Calculations with mBJ in VASP are used to find which of 11 crystals that contain lithium has a minimum direct gap of 5.473 eV to within 0.200 eV, treating one candidate at a time. Prior to these calculations, the structures had been relaxed with PBEsol. The following table lists the candidates with their previously known mean atomic mass.

```
candidate   structure  mean atomic mass (u)
NaLi4F5        I4/mmm                 14.57
LiH         rock salt                  3.97
LiInSn2O6        Pmm2                 45.52
LiAuS2           Pnnm                 67.01
NaLiTiMoO6         R3                 26.97
Li2S             Pnma                 15.31
Li2CO3           C2/c                 12.31
Li2BiSbO6          R3                 44.06
Rb2LiRhF6       P-3m1                 39.48
Li2NbBiO6         R-3                 41.18
LiInO2       P4_12_12                 38.44
```

The choice of the next candidate is guided by earlier results for crystals that contain lithium, in which a higher mean atomic mass is mostly accompanied by a smaller minimum direct gap.

The first crystal taken up is LiAuS2, and its minimum direct gap is found to be 1.808 eV. To bring the result up, a candidate with a lower mean atomic mass is needed. The next calculation is for Li2BiSbO6, with a mean atomic mass of 44.06 u, and gives 3.054 eV. This is below the target, so a crystal with a lower mean atomic mass is taken next. The choice is NaLiTiMoO6, whose mean atomic mass is 26.97 u, and it gives 3.046 eV. Contrary to the rule of thumb, the calculation for NaLiTiMoO6 moved the result away from the target. The mean atomic mass is thus not all that matters, and further candidates are examined. Since the value falls short of the target, the next candidate should have a lower mean atomic mass. The calculation for Li2CO3, whose mean atomic mass is 12.31 u, gives 7.636 eV. Joining the last two results by a straight line places the target near a mean atomic mass of 19.22 u. Among the candidates left, Li2S (15.31 u) is the closest, and its calculation yields 5.366 eV. The crystal thus meets the target of 5.473 eV, and the search concludes.